# Selection by minimum optical phonon frequency among crystals of space group Pmn2_1

Of 13 crystals of space group Pmn2_1, the one whose minimum optical phonon frequency equals 40 cm⁻¹ to within 3 cm⁻¹ is to be identified. Calculations are done singly, with PBEsol using the unnamed code. Earlier calculations provide the volume per atom for every candidate, as given in the following table.

| candidate | volume per atom (Å³) |
|---|---|
| Zn2SeS | 20.7 |
| CoCuGe2 | 13.5 |
| In2SbAs | 31.3 |
| FeTeSe | 18.1 |
| Ga2SbAs | 25.5 |
| CsRbPb2I6 | 42.8 |
| Cu3PS4 | 16.7 |
| HfTiN | 13.6 |
| CdZnS2 | 21.8 |
| GaAlSb2 | 28.8 |
| NbCrO4 | 11.6 |
| Al2SbAs | 25.8 |
| FeAsI | 18.7 |

Previous results for crystals of space group Pmn2_1 point to an opposing tendency, namely that a larger volume per atom mostly accompanies a lower minimum optical phonon frequency. This informs the choice.

1. For NbCrO4, the first candidate, the calculation gave 45 cm⁻¹.
2. As the value is too high, the search moved to a larger volume per atom, choosing CoCuGe2 (13.5 Å³). The calculation gave 93 cm⁻¹.
3. The result for CoCuGe2 moved away from the target, contrary to the rule of thumb. The volume per atom is evidently not the sole factor. The search continues. As the value is too high, the search moved to a larger volume per atom, choosing GaAlSb2 (28.8 Å³). The calculation gave 40 cm⁻¹.

The result matches the target of 40 cm⁻¹, so this is the crystal that was looked for. The search took three runs.